We look for the crystal among 11 crystals of space group R3 that contain oxygen whose minimum direct gap is 5.2 eV, within 0.1 eV, and calculate the minimum direct gap of one candidate at a time with r2SCAN0 in VASP. A prior relaxation with PBEsol supplies the crystal structures for these calculations. Each candidate's mean atomic mass is known in advance, as the following table shows.

```
candidate,mean atomic mass (u)
AlFe2BiO6,44.36
Mg2SiSnO6,29.14
Cd2GeSnO6,51.22
AlGaIn2O6,42.23
ScAlFe2O6,27.96
TiZn2SnO6,39.33
LiTa2AgO6,57.27
Mg2HfSnO6,44.18
Y2ScInO6,43.36
LiTa2AuO6,66.18
Sc2AlGaO6,28.26
```

For crystals of space group R3 that contain oxygen, earlier results link a higher mean atomic mass to a smaller minimum direct gap in most cases, and the search relies on this link.

A calculation for LiTa2AuO6, the first candidate, yields 3.9 eV. That is too low, so the next candidate has a lower mean atomic mass: LiTa2AgO6, at 57.27 u. It gives 4.7 eV. A linear estimate calls for a mean atomic mass of about 51.70 u. The nearest candidate still untried is Cd2GeSnO6, at 51.22 u, and its result is 3.8 eV. The calculation for Cd2GeSnO6 departs from the target instead of approaching it. Other factors besides the mean atomic mass clearly play a part, and the search proceeds. Since the value is too low, the search moves to TiZn2SnO6, whose mean atomic mass is lower at 39.33 u. Its result is 5.7 eV. From the last two results, a linear estimate places the target at a mean atomic mass of about 42.46 u. We choose AlGaIn2O6, whose mean atomic mass of 42.23 u is nearest, and obtain 5.2 eV. This crystal is the one the search looks for, so the search ends.